**Target Young's modulus among crystals of space group Pm**

Among 15 crystals of space group Pm, we look for one with a Young's modulus of 69 GPa within 10 GPa. The Young's modulus is calculated for one candidate at a time with PBEsol in VASP.

For each candidate, the mean nearest-neighbour distance has been calculated before. These values are summarised in the table that follows.

```
candidate,mean nearest-neighbour distance (Å)
PdPt2IrSi4,2.4078
AlGa2In3P6,2.4023
ZnSnSe2,2.5293
K4Na4AsPCl2,2.9960
Mg2ZnCdTeSO2,2.1472
CsKAg4IBrCl4,2.7180
AlGa2BP2N2,1.8581
Si2GeSnO8,1.8346
Al2GaInSb3As,2.5863
Al2B2PN3,1.6882
GeSnS2,2.4941
Ga2In2SbAsP2,2.4542
ZnGeO2,1.9071
In4SeS3,2.5421
Fe2Se3S,2.2780
```

We rely on a trend found in earlier results for crystals of space group Pm. A larger mean nearest-neighbour distance there mostly comes with a lower Young's modulus. This trend informs which candidate to try.

1. For Si2GeSnO8, the first candidate, the Young's modulus is 359 GPa.
2. This result is too high, so the next candidate should have a larger mean nearest-neighbour distance. It is CsKAg4IBrCl4, with a mean nearest-neighbour distance of 2.7180 Å, and gives 9 GPa.
3. The last two results, joined by a straight line, point to a mean nearest-neighbour distance of about 2.5666 Å. Al2GaInSb3As is nearest among those left (2.5863 Å) and gives 69 GPa.

This crystal is the one that was sought. Its value matches the target of 69 GPa within the tolerance.